Calculations with PBE+D3(BJ) in VASP are used to find at which biaxial strain in the (001) plane the density of WMoS4 (Pm) comes to 6.36 g/cm³, within 0.02 g/cm³. Calculations can be done at -2.4, -1.2, 0, +1.2 and +2.4 % only.

First run: 0 %, giving 6.41 g/cm³. The current result is too high. It is known that stretching a crystal usually lowers its density. This points to +2.4 %, which gives 6.27 g/cm³.

A straight line through the last two runs reaches the target at about +0.9 %. The nearest available setting is +1.2 %. It gives 6.35 g/cm³. This value is within the tolerance of the target. The search took three runs in total.